For SiGe (zinc blende), the density depends on the biaxial strain in the (001) plane. We look for the setting that gives 4.003 g/cm³, within 0.005 g/cm³, using LDA in the unnamed plane-wave code. Only a fixed set of settings can be run: -1, -0.5, 0, +0.5 and +1 %.

A first calculation at -0.5 % gives 4.052 g/cm³.

Here the result is too high. Since stretching a crystal usually lowers its density, we can tell where to look rather than guess. The next run uses +0.5 %, and it yields 4.002 g/cm³.

That is close enough to 4.003 g/cm³, and we can stop here.

If we interpolate between the runs, 4.003 g/cm³ is reached exactly at roughly +0.480 %.